We searched among 15 films that contain hafnium for one with a surface energy of 2.16 J/m², within 0.10 J/m², calculating the surface energy with LDA in GPAW for one candidate at a time. For each candidate, the mean nearest-neighbour distance obtained in earlier calculations is given in the table below.

| candidate | crystal structure | film | mean nearest-neighbour distance (Å) |
|---|---|---|---|
| HfO2(100) | P4_2/nmc | 7.1 Å | 1.99 |
| HfGe2(001) | Cmcm | 3.7 Å | 2.59 |
| HfSi(100) | Pnma | 10.2 Å | 2.52 |
| HfGeO4(100) | Cmmm | 6.5 Å | 1.87 |
| HfTiGe2(010) | Amm2 | 7.5 Å | 2.64 |
| Hf2Cu(110) | I4/mmm | 8.8 Å | 2.67 |
| CaHfPt2(010) | Amm2 | 5.1 Å | 2.68 |
| HfTaSi4(100) | Pmma | 3.6 Å | 2.46 |
| HfTaC2(11-20) | R-3m | 6.3 Å | 2.09 |
| HfC(110) | rock salt | 8.1 Å | 2.22 |
| ZrHfO4(010) | Pmmn | 3.5 Å | 1.96 |
| HfSnO4(100) | Cmmm | 13.4 Å | 2.00 |
| Hf2Ta3(100) | C2/m | 6.9 Å | 2.72 |
| HfWO4(001) | P2_1/c | 5.1 Å | 1.91 |
| SrHfN2(11-20) | R-3m | 8.2 Å | 2.22 |

Since earlier results for films that contain hafnium show that a higher surface energy is mostly found where the mean nearest-neighbour distance is larger, the search was directed accordingly. The search started with HfTaSi4(100), whose surface energy comes out as 1.86 J/m². As the value lies below the target, the search continued with HfGe2(001), which has a larger mean nearest-neighbour distance of 2.59 Å and gives 1.56 J/m². The result for HfGe2(001) did not follow the expected trend and moved away from the target, a reminder that the mean nearest-neighbour distance is not all that matters. The search went on from there. As the value lies below the target, the search continued with Hf2Ta3(100), which has a larger mean nearest-neighbour distance of 2.72 Å and gives 2.12 J/m². Its value matches the target of 2.16 J/m² within the tolerance, so this is the crystal that was sought.